### Target minimum optical phonon frequency in crystals of two elements

Using MACE-MPA-0 in MACE, the minimum optical phonon frequency is calculated for candidates from 11 crystals of two elements in turn until one lies within 8 cm⁻¹ of 107 cm⁻¹. Earlier calculations provide the bulk modulus of all candidates. They are collected in the table below.

```json
[
  {"candidate": "NiRu2", "structure": "C2/m", "bulk modulus (GPa)": 261.5},
  {"candidate": "NaSb", "structure": "P4/mmm", "bulk modulus (GPa)": 35.1},
  {"candidate": "CuRh", "structure": "Pmma", "bulk modulus (GPa)": 163.3},
  {"candidate": "NbN", "structure": "WC type", "bulk modulus (GPa)": 408.1},
  {"candidate": "Pd4Mo", "structure": "I4/m", "bulk modulus (GPa)": 193.4},
  {"candidate": "Al5Cu", "structure": "R-3c", "bulk modulus (GPa)": 80.7},
  {"candidate": "HfNb3", "structure": "P2/m", "bulk modulus (GPa)": 143.5},
  {"candidate": "Al5Ni2", "structure": "R-3m", "bulk modulus (GPa)": 98.0},
  {"candidate": "YNi3", "structure": "Cu3Au type", "bulk modulus (GPa)": 129.0},
  {"candidate": "SiC", "structure": "wurtzite", "bulk modulus (GPa)": 217.8},
  {"candidate": "Al4Cu", "structure": "C2/m", "bulk modulus (GPa)": 84.6}
]
```

For crystals of two elements, earlier results link a higher bulk modulus with a higher minimum optical phonon frequency in most cases. Candidates are picked on that basis. NaSb is calculated first and gives 96 cm⁻¹. Since the value is below the target, a crystal with a higher bulk modulus is chosen next. This is Al5Cu (80.7 GPa), which gives 49 cm⁻¹. For Al5Cu, the result departs from the rule of thumb and moves away from the target. Factors besides bulk modulus play a role here. The search proceeds. To bring the value up, YNi3 is calculated next, with a higher bulk modulus of 129.0 GPa. It yields 101 cm⁻¹. This is within the tolerance. The search ends after three runs with this crystal.